Which of 9 crystals of four elements has a minimum direct gap of 3.588 eV, within 0.050 eV? I calculated the minimum direct gap for one candidate at a time, using LDA (VWN) in FLEUR. These values rest on structures relaxed with HSE06.

The mean atomic mass of each candidate is already known and is listed below.

```
candidate    structure  mean atomic mass (u)
Ti4PdPt3Ge4      P-43m                  97.8
Cs2Rb2Br2O      I4/mmm                  87.5
Zr4PdPt3Ge4      P-43m                 112.3
LiAlCd2Se4       I-42m                  71.8
Sr2HfTiO6       P4/mmm                  49.8
AlGaAsP           Pmm2                  50.7
Sr2TaAlO6        Fm-3m                  47.9
CdPb2SeS2        P-3m1                 111.7
Ba2HfTiO6       P4/mmm                  59.7
```

The choice of candidates rests on earlier results for crystals of four elements: those with a higher mean atomic mass mostly have a smaller minimum direct gap.

I started with Sr2HfTiO6. Its minimum direct gap comes out as 2.010 eV.

The value is too low, so a lower mean atomic mass is needed. Sr2TaAlO6, at 47.9 u, gives 3.622 eV.

This crystal is the one being sought, so the search ends after two runs.